Which of 13 crystals of three elements has a heat capacity at 300 K of 17.00 J/(K·mol of atoms), within 0.30 J/(K·mol of atoms)? We calculate the heat capacity at 300 K with PET-OMAD-S in UPET, one candidate at a time. The table below lists the mean nearest-neighbour distance for every candidate, taken from earlier calculations.

| candidate | structure | mean nearest-neighbour distance (Å) |
|---|---|---|
| Ti3Ru4Si | Im-3m | 2.6019 |
| Y4SeS3 | Pm-3m | 2.7599 |
| ZnCd3Se4 | Cm | 2.5395 |
| Li2GaRh | F-43m | 2.5593 |
| Al3As2P | P3m1 | 2.4112 |
| NaYO2 | R-3m | 2.3367 |
| SrZn2P2 | P-3m1 | 2.5502 |
| LiMg2Ag3 | P-3m1 | 2.7755 |
| GaInAs2 | P-4m2 | 2.5144 |
| YAlAg2 | Heusler | 2.9176 |
| CaMg2N2 | P-3m1 | 2.2107 |
| YZr3B8 | P6/mmm | 2.0578 |
| AlHO2 | Pmn2_1 | 1.3605 |

Earlier results for crystals of three elements show that those with a larger mean nearest-neighbour distance mostly have a higher heat capacity at 300 K. This guides the choice of candidates. The search starts with Al3As2P. Its heat capacity at 300 K is 21.75 J/(K·mol of atoms). Too high a value calls for a smaller mean nearest-neighbour distance. With 2.0578 Å, YZr3B8 fits, and its calculation yields 16.89 J/(K·mol of atoms). Here the result agrees with the target of 17.00 J/(K·mol of atoms), which identifies this crystal as the one sought.